# The biaxial strain in the (010) plane at which Bi2Se3 (Pnma) reaches a target band gap

The task is to set the biaxial strain in the (010) plane so that the band gap of Bi2Se3 (Pnma) is 0.732 eV, give or take 0.007 eV. We use PBE+D3(BJ) calculations in GPAW 26.7.0. The runs are limited to -2.4, -1.6, -0.8 and 0 %.

We start at 0 %. The result is 0.867 eV. The search started at one end of the range, and the result was too high. That leaves only the settings on one side. I chose -0.8 % for the next run. The result was 0.822 eV. From the last two runs, a straight line puts the target near -2.40 %. We use -2.4 %, which is nearest. This gives 0.728 eV. This is within the tolerance, and the search is finished.

Table of all runs, in the order they were carried out:

```
strain (%),band gap (eV)
0,0.867
-0.8,0.822
-2.4,0.728
```